The question for HfSiC2 (R3m) is at which strain along [0001] under uniaxial stress its transverse strain reaches -0.229 %, within 0.050 %. We answer it with r2SCAN calculations in GPAW. We can run the calculation at -2, -1, +1 and +2 %, but not at settings between these values.

Our first calculation was done at -1 %. It gives 0.258 %. Our current value was too high. Physics helps here: a crystal that is stretched in one direction usually shrinks across it. That fixes the side of the next setting, +1 %, and the run there gave -0.241 %.

That result falls inside the tolerance, and the search ends after two runs. An interpolation between the runs puts the exact value of -0.229 % at about +0.95 %.